# A survey of crystals that contain chlorine for a prescribed minimum direct gap

The aim here is to identify, among 8 crystals that contain chlorine, a crystal whose minimum direct gap equals 5.03 eV within 0.10 eV. Candidates are calculated one after another with LDA in FLEUR. The structures used here are those obtained from a previous relaxation with rev-vdW-DF2.

The table below gives the mean atomic mass of every candidate, which is known in advance.

```
candidate,structure,mean atomic mass (u)
Ca3SnCl8,P3m1,44
PbCl2,CdI2 type,93
ZnCl2,R-3m,45
BiSeCl,P6_3mc,108
CdPbCl4,P2/m,77
PbCl2,P6_3mc,93
MgCl2,CdI2 type,32
BiTeCl,P6_3mc,124
```

In earlier results for crystals that contain chlorine, the mean atomic mass and the minimum direct gap mostly move in opposite directions, those with a higher mean atomic mass having a smaller minimum direct gap. This serves as a guide to the choice.

The first candidate is Ca3SnCl8, for which the minimum direct gap comes out as 2.78 eV. This result is too low, so a crystal with a lower mean atomic mass is taken next: MgCl2, with a mean atomic mass of 32 u. It gives 5.09 eV. This identifies the crystal sought, and the search concludes after two runs.